The mean nearest-neighbour distance of Te (P3_121) depends on the biaxial strain in the (0001) plane. The setting at which it reaches 2.9215 Å, within 0.0005 Å, is located here by calculations with PBE+D3(BJ) in Quantum ESPRESSO. The available settings are restricted to -0.75, 0, +0.75 and +1.5 %, and no intermediate values can be computed.

The initial run is made at 0 %. It gives 2.9245 Å. This is too high. Since a single run does not show in which direction to proceed, a second run is made at +0.75 %. It gives 2.9213 Å. It agrees with the target of 2.9215 Å within the tolerance, which concludes the search. Interpolated between the runs, the exact target of 2.9215 Å lies at approximately +0.703 %.